Here is the search for a transverse speed of sound of 3.47 km/s, within 0.08 km/s, among 9 crystals of four elements. The transverse speed of sound was calculated for one candidate at a time, with PBE in Quantum ESPRESSO.

For each candidate, the mean nearest-neighbour distance is known from earlier work, and I've listed it below.

| candidate | structure | mean nearest-neighbour distance (Å) |
|---|---|---|
| Sr2CaMoO6 | Fm-3m | 2.16 |
| BaSrSO | P4/mmm | 2.89 |
| Nb2MoCN2 | P-6m2 | 2.20 |
| YAl2InN4 | P-42m | 2.01 |
| CuGePF | P4/mmm | 2.23 |
| Na2TaNbO6 | Fm-3m | 2.15 |
| ZnCd2TeSe2 | P3m1 | 2.62 |
| AlGaInAs3 | P3m1 | 2.52 |
| B6Sb3AsP2 | P31m | 2.06 |

Earlier results for crystals of four elements show that those with a larger mean nearest-neighbour distance mostly have a lower transverse speed of sound, and I used that to guide the choice.

I started with Sr2CaMoO6, which came out at 2.60 km/s. With the result too low, I turned to YAl2InN4, which has a smaller mean nearest-neighbour distance (2.01 Å), and obtained 3.44 km/s. So this is the crystal in question, and the search ended after two runs.